This record asks which of 17 crystals of three elements has a mean nearest-neighbour distance of 2.563 Å, to within 0.040 Å. The mean nearest-neighbour distance is calculated for one candidate at a time with r2SCAN in VASP. For reference, the mean atomic mass of every candidate is given below.

| candidate | structure | mean atomic mass (u) |
|---|---|---|
| TiSi3O8 | Pmmm | 21.68 |
| HfWB | P3m1 | 124.38 |
| TaNb3P4 | C2 | 72.95 |
| BaSnO3 | R-3 | 60.81 |
| Ca2HgH6 | I4/mmm | 31.87 |
| Pb3TeSe2 | P2/m | 151.19 |
| Al2BP3 | Imm2 | 26.28 |
| NaInO | P4_222 | 51.27 |
| NaRhO2 | R-3m | 39.47 |
| Ti2GaC | P6_3/mmc | 44.37 |
| TiTaC2 | C2/m | 63.21 |
| Pb4TeSe3 | Pm-3m | 149.16 |
| Ag3SiP7 | P2_1/m | 51.68 |
| K2SeBr6 | Fm-3m | 70.73 |
| LaAuS2 | Pnnm | 100.00 |
| YRu2Ge2 | I4/mmm | 87.26 |
| ZnPbO2 | P4mm | 76.14 |

Among crystals of three elements, a higher mean atomic mass has mostly gone with a larger mean nearest-neighbour distance in earlier results. The search used this as a guide.

A first calculation for Ag3SiP7 returns 2.276 Å. The value is below the target, so YRu2Ge2 is chosen for its higher mean atomic mass of 87.26 u. Its result is 2.585 Å. This crystal is therefore the one sought, and the search ends here.